A target band gap among crystals that contain lead

Which of 8 crystals that contain lead has a band gap of 1.9 eV, within 0.1 eV? To answer this, candidates are calculated one after another with r2SCAN in GPAW. Below, the table lists the mean atomic mass of each candidate, which is already known.

| candidate | structure | mean atomic mass (u) |
|---|---|---|
| Au12Pb3Sb | Fmm2 | 194.2 |
| BaSrPb2O6 | Imm2 | 73.5 |
| GePb3S4 | P4/mmm | 102.8 |
| Pb2SeS | P4/nmm | 131.4 |
| GeSnPb2 | P-4m2 | 151.4 |
| Ba2SrSn4PbO12 | I4/mmm | 61.8 |
| AgPb3 | Fm-3m | 182.4 |
| CdPb5Te6 | C2/m | 159.5 |

The next candidate was chosen using a trend from earlier results for crystals that contain lead: a higher mean atomic mass mostly goes with a smaller band gap. GeSnPb2 is calculated first, with a result of 0.0 eV. The value lies below the target. The next candidate, Ba2SrSn4PbO12, has a lower mean atomic mass of 61.8 u and gives 1.9 eV. This is within the tolerance, and the search ended after two runs with this crystal.